**Solution: picking one of the sheets that contain bromine with a set ionisation energy**

Question: which of the 8 sheets that contain bromine reaches an ionisation energy of 6.087 eV, within 0.050 eV? It is answered by calculating one candidate at a time with PBE in Quantum ESPRESSO. All structures come from an earlier relaxation with PBEsol, a different method. From earlier calculations, the candidates have the band gaps shown in the table.

```
candidate  band gap (eV)
GeBr2                2.3
GeSnPBr              0.8
ZnHgBr4              2.0
ZnCdBr4              3.5
CaZnBr4              3.5
Mg2SnBr6             3.0
Ge2IBr3              2.1
NiRuBr6              0.3
```

Among sheets that contain bromine, a larger band gap has mostly gone with a higher ionisation energy in earlier results, so the search uses this as a guide.

The search begins with Mg2SnBr6, which gives 6.219 eV. Above the target: a smaller band gap is needed, and Ge2IBr3, at 2.1 eV, gives 6.064 eV. Here the crystal meets the target of 6.087 eV, and no further candidates need checking.